Using MACE-MPA-0 in MACE 0.3.16, candidates from 12 crystals of four elements are calculated in turn to find a longitudinal speed of sound of 6.93 km/s, within 0.10 km/s. The mean atomic mass is already known for every candidate and is listed below.

<table>
<tr><th>candidate</th><th>structure</th><th>mean atomic mass (u)</th></tr>
<tr><td>Ge2Sn4Se3S3</td><td>P2/m</td><td>79.43</td></tr>
<tr><td>YRe2GeC</td><td>Cmcm</td><td>109.19</td></tr>
<tr><td>YScInN3</td><td>P2/m</td><td>48.45</td></tr>
<tr><td>La2LuScO6</td><td>Pm</td><td>59.37</td></tr>
<tr><td>Sc3InFe2S8</td><td>R-3m</td><td>44.13</td></tr>
<tr><td>Co2Ni2IrSi10</td><td>R3m</td><td>47.22</td></tr>
<tr><td>ScZn3InO6</td><td>R3m</td><td>41.08</td></tr>
<tr><td>LaYAl2O6</td><td>P4/mmm</td><td>37.78</td></tr>
<tr><td>ZnSn2PbO6</td><td>R3</td><td>60.60</td></tr>
<tr><td>AlWMoC</td><td>P3m1</td><td>79.70</td></tr>
<tr><td>CaHfAl2O6</td><td>P4/mmm</td><td>36.85</td></tr>
<tr><td>HgSiSbN</td><td>P3m1</td><td>91.11</td></tr>
</table>

In crystals of four elements, mean atomic mass is a useful guide, since earlier results mostly pair a higher mean atomic mass with a lower longitudinal speed of sound. Starting with CaHfAl2O6: 7.51 km/s. Since the value is too high, YScInN3 is tried next for its higher mean atomic mass of 48.45 u. It gives 6.99 km/s. That matches the target of 6.93 km/s within the tolerance. Search done after two runs.